This search looks for the strain along [0001] under uniaxial stress that brings the band gap of TiSiC2 (R3m) to 1.23 eV, with a tolerance of 0.01 eV, using PW91 calculations run in FLEUR. Before these calculations, all structures were relaxed with PBE. The calculations are restricted to the following settings: -2, -1, 0, +1 and +2 %.

At 0 %, the starting point, the result is 1.28 eV. That result is too high. To see which direction lowers it, a second run is made at +2 %, giving 1.23 eV. The run at +2 % gives 1.23 eV, which meets the target of 1.23 eV. In total, two runs were needed.